Control of the mean nearest-neighbour distance of Hf2Al3C4 (P6_3/mmc) through the shear strain between [0001] and [1-100]

We sought the shear strain between [0001] and [1-100] at which the mean nearest-neighbour distance of Hf2Al3C4 (P6_3/mmc) reaches 2.0982 Å, within 0.0008 Å. The mean nearest-neighbour distance was calculated with MACE-MPA-0 in MACE 0.3.16. Only 0, +1.8, +3.6 and +5.4 % are available as settings for the runs.

We started at 0 %. This gives 2.1034 Å.

An extreme setting was tried first. It gave a value that was too high, which left settings on one side only. The second run, with +1.8 %, gave 2.0981 Å. This lies within the tolerance, which ends the search after two runs.